Net spin moment per atom of FeB (Cmcm) as a function of thickness of a film with (001) faces, and where it meets the target

The task was to find, by calculation with PBEsol in VASP 6.6.1, the thickness of a film with (001) faces at which FeB (Cmcm) has a net spin moment per atom of 0.711 μB within 0.004 μB. Keep in mind that we can run it at 4.4, 5.9, 7.4 and 8.9 Å, and at no other setting.

The first run was at 8.9 Å, with a result of 0.650 μB. Next comes 7.4 Å, with a result of 0.666 μB. The reason for this choice is that the first run, at an end of the available settings, gave a value that was too low, which leaves only one side open. Since the last step helped but didn't go far enough, I continued to 5.9 Å. The result was 0.712 μB. That meets the target within the tolerance, so there was no need to go further. In all, the search used three runs.